**A worked example: setting the density of TaNb3VN5 (Cm) through the biaxial strain in the (001) plane**

This section shows how the biaxial strain in the (001) plane needed for a density of 9.37 g/cm³ in TaNb3VN5 (Cm) can be found by calculation. We accept a deviation of 0.02 g/cm³ and use PET-OMat-S in UPET 0.3.1. The available settings are limited to -3.6, -2.4, -1.2 and 0 %, and the answer must be sought among these.

A first calculation is made at 0 %. The result is 9.08 g/cm³. Our result is too low, and we use what is known to decide the next step. As stretching a crystal usually lowers its density, the appropriate setting is -2.4 %. With it we obtain 9.38 g/cm³. This is within the tolerance of the target, so the search ends here after two runs. Interpolation between the runs places the exact value of 9.37 g/cm³ at about -2.32 %.